Searching among crystals that contain aluminium for a target minimum direct gap

We search 10 crystals that contain aluminium for one with a minimum direct gap of 0.66 eV to within 0.10 eV. Candidates are calculated one after another using MS2 in VASP.

The table below lists the volume per atom of the candidates, as obtained in earlier calculations.

```
candidate,structure,volume per atom (Å³)
YAlO3,P3m1,12.01
YAlInN3,C2/m,12.07
AlGaSbAs,Pmm2,25.75
InAlSb2,R3m,31.86
YAlO3,cubic perovskite,9.95
AlInP2,R3m,22.90
Al3Ga2AsP4,Imm2,20.78
Y2ScAl2N5,R3m,14.18
NaAlO2,R-3m,9.35
AlGa2Sb2As,Imm2,26.52
```

The choice of the next candidate follows a tendency seen in earlier results for crystals that contain aluminium, where a larger volume per atom mostly goes with a smaller minimum direct gap. A first calculation for YAlInN3 yields 1.97 eV. The result lies above the target. Moving to a larger volume per atom, we calculate Al3Ga2AsP4 (volume per atom 20.78 Å³) and find 1.92 eV. This is too high, so a crystal with a larger volume per atom comes next: AlGaSbAs, whose volume per atom is 25.75 Å³. It gives 0.67 eV. This crystal matches the target of 0.66 eV within the tolerance and is the one that was looked for.